For CaO (rock salt), the mean nearest-neighbour distance depends on the share of O replaced by Se. This search finds the share of O replaced by Se that gives a mean nearest-neighbour distance of 2.92 Å, within 0.03 Å. The calculations are done with PBEsol in Quantum ESPRESSO 7.5. Only the settings 0, 25, 50, 75 and 100 % are available for runs.

Run one uses 0 %. It yields 2.38 Å. An extreme setting was used first. Its result is too low. This leaves the settings on one side only. The workflow selects 50 % from them and obtains 2.72 Å. The last two results define a straight line. This line meets the target at about 79 %. The next run uses the nearest setting, 75 %, and gives 2.84 Å. Fitting a straight line to the last two runs gives an estimate of 92 %. The run is made at 100 %, the nearest available setting. The result is 2.93 Å. This value lies within the tolerance. The search is complete after four runs.

The following table summarizes every run. Rows follow the order in which the runs were made.

| share replaced (%) | mean nearest-neighbour distance (Å) |
|---|---|
| 0 | 2.38 |
| 50 | 2.72 |
| 75 | 2.84 |
| 100 | 2.93 |